The question here is which of 12 crystals of two elements has a density of 7.453 g/cm³, within 0.300 g/cm³. The density is calculated for one candidate at a time with PBE in VASP. Each candidate's mean atomic mass is already known and serves as a guide. The values are listed below.

```
candidate	mean atomic mass (u)
Ba3B2 (Pm-3m)	86.72
P2Te (Cmmm)	63.18
NiPt (P4/mmm)	126.89
B3I (I4/mmm)	39.83
Ru3B2 (P6/mmm)	64.97
Ge4F (P6/mmm)	61.90
MoSi7 (P-43m)	36.57
ReSb3 (Cu3Au type)	137.87
BSe3 (Cu3Au type)	61.93
Sr3O (Cu3Au type)	69.71
GeSe5 (P-6m2)	77.91
PbS (NiAs type)	119.63
```

Since, among crystals of two elements, the density has mostly been higher where the mean atomic mass is higher, the workflow takes this into account when choosing the next candidate.

The first candidate is Sr3O, whose density comes out as 3.193 g/cm³.

This is too low, so the next candidate should have a higher mean atomic mass. The choice is PbS, whose mean atomic mass is 119.63 u, and it gives 7.330 g/cm³.

This crystal is therefore the one the search was looking for, and the search ends after two runs.